Among 8 crystals of space group Pm-3m that contain nitrogen, we want one whose density of states near the Fermi level is 0.986 states/eV per atom, within 0.040 states/eV per atom. The density of states near the Fermi level is calculated for each candidate in turn, with PBE in GPAW. Here is the mean nearest-neighbour distance of each candidate, taken from earlier calculations:

```json
[
  {"candidate": "Cr3PtN", "mean nearest-neighbour distance (Å)": 2.078},
  {"candidate": "PdCu3N", "mean nearest-neighbour distance (Å)": 2.111},
  {"candidate": "Zr4CN3", "mean nearest-neighbour distance (Å)": 2.307},
  {"candidate": "Mn3ZnN", "mean nearest-neighbour distance (Å)": 2.052},
  {"candidate": "HfTi3N4", "mean nearest-neighbour distance (Å)": 2.174},
  {"candidate": "Hf3TiN4", "mean nearest-neighbour distance (Å)": 2.246},
  {"candidate": "TiNb3N4", "mean nearest-neighbour distance (Å)": 2.188},
  {"candidate": "Co4N", "mean nearest-neighbour distance (Å)": 2.021}
]
```

Earlier work on crystals of space group Pm-3m that contain nitrogen gives a useful rule of thumb: larger mean nearest-neighbour distance, mostly lower density of states near the Fermi level. That is what steers the next pick. Our first run is on PdCu3N, which gives 0.112 states/eV per atom. Since the value is too low, we try Co4N, which has a smaller mean nearest-neighbour distance of 2.021 Å. Result: 1.329 states/eV per atom. Linear estimate from the last two results: a mean nearest-neighbour distance of about 2.046 Å. Among the candidates left, Mn3ZnN is closest (2.052 Å) and gives 0.800 states/eV per atom. That wraps up the search. Going by the results so far and the rule we used to guide it, the crystal we want should have a mean nearest-neighbour distance between 2.021 Å and 2.052 Å, but none of the untried candidates falls in that range. The closest result was Mn3ZnN's, at 0.800 states/eV per atom.